Which of these 8 sheets that contain arsenic has an ionisation energy of 4.894 eV, within 0.040 eV? To find out, I calculate the ionisation energy for one candidate at a time with PBE in Quantum ESPRESSO.

Earlier calculations give the band gap for every candidate, as follows:

| candidate | band gap (eV) |
|---|---|
| As2S3 | 2.277 |
| As4SeS5 | 2.171 |
| SbAsN2 | 1.837 |
| Si4Sn2As3P3 | 1.602 |
| AsN | 1.886 |
| BAs | 0.759 |
| As2Se2S | 1.874 |
| SbAsTe2Se | 0.687 |

Among sheets that contain arsenic, a larger band gap has mostly gone with a higher ionisation energy in earlier results. That helped decide which candidate to try. Starting with As4SeS5, the result was 5.922 eV. Since the result is above the target, I moved to a smaller band gap and took BAs (0.759 eV), which gave 4.913 eV. That matches the target of 4.894 eV within the tolerance, so this is the crystal I was looking for. It took two runs to find it.